The task is to find, among 12 films that contain aluminium, a crystal with a minimum direct gap of 3.3 eV to within 0.1 eV. Each candidate is calculated in turn with r2SCAN in VASP 6.6.1. The candidates and their mean nearest-neighbour distances, known from earlier calculations, are listed below.

```
candidate,crystal structure,film,mean nearest-neighbour distance (Å)
Al2PN(11-20),R3m,3.5 Å,1.918
AlAs(110),zinc blende,10.0 Å,2.437
Al4InSb4P(100),I-4,9.6 Å,2.592
AlGa2SbAs2(100),I-4m2,4.1 Å,2.431
Al2SbAs(11-20),R3m,8.4 Å,2.494
InAlN2(11-20),R3m,9.9 Å,1.915
AlGaInAs3(11-20),P3m1,6.2 Å,2.470
Al4SbAs2P(11-20),P3m1,4.1 Å,2.384
Al2O3(100),C2/m,17.4 Å,1.783
GaAlP2(11-20),P3m1,3.8 Å,2.281
AlP(110),zinc blende,5.8 Å,2.333
Al3GaIn2As3P3(010),Cm,18.2 Å,2.406
```

Among films that contain aluminium, a larger mean nearest-neighbour distance has mostly gone with a smaller minimum direct gap in earlier results, which helped direct the search. The first calculation, for AlGa2SbAs2(100), yields 1.4 eV. The result is below the target, so Al2PN(11-20), with a smaller mean nearest-neighbour distance of 1.918 Å, is calculated next and gives 3.3 eV. That places it within the tolerance, and the search concludes after two runs.